Target: band gap of MgZnO2 (Pm) equal to 3.475 eV (tolerance 0.009 eV). Varied: biaxial strain in the (010) plane. Method: HSE06@PBE, GPAW. Before the property calculations, each structure was relaxed with PBEsol. The permitted settings are -1, 0, +1 and +2 %. No other values can be requested.

At 0 %, the first calculation yields 3.560 eV. The value is above the target, and the direction of change is not yet known. A second run at +1 % gives 3.475 eV. This value meets the target within the tolerance, and the search is finished after two runs.